**Finding the biaxial strain in the (110) plane at which Li2O (antifluorite) reaches a given minimum optical phonon frequency**

Using Quantum ESPRESSO 7.5 and PBEsol, we sought the biaxial strain in the (110) plane at which the minimum optical phonon frequency of Li2O (antifluorite) comes to 413.24 cm⁻¹, with a tolerance of 5.00 cm⁻¹. The possible settings are 0, +1.2, +2.4 and +3.6 %, and no others.

The first run, at 0 %, gives 444.69 cm⁻¹. Since the first run was already at an end of the range and came out too high, all remaining settings lie on one side. +2.4 % is next and gives 383.29 cm⁻¹.

A straight line through the last two runs reaches the target near +1.2 %. The nearest available setting, +1.2 %, gives 414.45 cm⁻¹. This lies close enough to the target of 413.24 cm⁻¹, and the search is complete after three runs.